At what biaxial strain in the (001) plane does the volume per atom of Si7C (P-43m) come to 16.60 Å³, within 0.05 Å³? The runs below, done with MS2 in GPAW, answer this. I should say that runs are possible at -4.5, -3, -1.5 and 0 % and at nothing in between.

At 0 %, the first calculation gave 17.25 Å³. The value so far is too high. Since stretching a crystal usually gives it more volume, the next setting belongs on the side that corrects this, so I tried −3 %, which gives 16.58 Å³. That meets the target within the tolerance, so there was no need to go further. In all, the search used two runs.